# Data on GaP (zinc blende): biaxial strain in the (001) plane and the resulting mean nearest-neighbour distance

At which biaxial strain in the (001) plane does the mean nearest-neighbour distance of GaP (zinc blende) come to 2.368 Å, within 0.001 Å? Calculations with PBEsol in Quantum ESPRESSO 7.5 are used to answer this. Calculations are available only at the following settings: -1.5, -0.75, 0, +0.75 and +1.5 %.

At 0 %, the first run yields 2.355 Å. It is known that stretching a crystal usually moves its atoms apart. With the current value too low, the next run therefore uses +1.5 % and returns 2.368 Å. The result agrees with the target of 2.368 Å within the tolerance, so the search stops here.